Which strain along [1-100] under uniaxial stress brings the mean nearest-neighbour distance of TiTaC2 (R-3m) to 2.155 Å, within 0.001 Å, can be answered with PET-OMAD-S calculations in UPET, and that is what was done here. Only -2.4, -1.2, 0, +1.2 and +2.4 % are available as settings for the runs.

Starting at +2.4 %, the calculation yields 2.179 Å. Because stretching a crystal usually moves its atoms apart, a result that is too high points toward 0 %. Running that setting gives 2.177 Å.

Continuing in the same direction to −1.2 %, since the previous step did not go far enough, gives 2.166 Å. Following a linear estimate based on the last two runs, the target lies near −2.4 %. The nearest available choice, −2.4 %, gives 2.155 Å. That falls within the tolerance, so no further runs are needed.